**Selection from crystals of space group Pnnm for a given mean nearest-neighbour distance**

Which of 10 crystals of space group Pnnm has a mean nearest-neighbour distance of 2.28 Å, within 0.02 Å? Mean nearest-neighbour distance is calculated one candidate at a time with PET-MAD-S 1.6 in UPET.

Known mean atomic mass of the candidates:

| candidate | mean atomic mass (u) |
|---|---|
| RuSe2 | 86.34 |
| RuBi2 | 173.01 |
| RuSb2 | 114.86 |
| Zn2C | 47.59 |
| RuP2 | 54.34 |
| Zr2CN | 52.12 |
| PtGe2 | 113.45 |
| SnC | 65.36 |
| RuAs2 | 83.64 |
| CuIrGe2 | 100.26 |

Earlier results for crystals of space group Pnnm show that those with a higher mean atomic mass mostly have a larger mean nearest-neighbour distance. This guides the choice.

Beginning with CuIrGe2, the result is 2.52 Å.

The result is too high, so RuP2 follows, its mean atomic mass lower at 54.34 u. Result 2.27 Å.

That meets the target. The search ends with this crystal after two runs.